We want the mean nearest-neighbour distance of La2SnPbO6 (R-3) at 2.2057 Å, within 0.0020 Å. Calculations with MACE-MPA-0+D3(BJ) in MACE tell us which biaxial strain in the (0001) plane achieves this. Here the calculation accepts only a few settings, namely -1, 0, +1 and +2 %.

We start with 0 % and obtain 2.1938 Å.

So far the result is too low. We know that stretching a crystal usually moves its atoms apart. This points us to +2 %, and the run there gives 2.2167 Å.

The last two runs, joined by a straight line, put the target at about +1.0 %. We take +1 % as the nearest setting and find 2.2051 Å.

We are now within the tolerance, so no further run is needed. The search takes three runs in total.